Which pressure gives Ge8Se5S3 (C2/m) the volume per atom we want

The question here is at which pressure the volume per atom of Ge8Se5S3 (C2/m) reaches 21.23 Å³, within 0.03 Å³. We answer it with PET-OMat-S calculations in UPET 0.3.1. The available settings are 0, 0.5, 1 and 1.5 GPa, and no others can be run.

The first result, at 0.5 GPa, is 21.58 Å³. Running 1.5 GPa next gives 21.23 Å³. The choice of side comes from the fact that pressure lowers the volume per atom, and the value before it was too high. That lands within the tolerance, so we are done after two runs.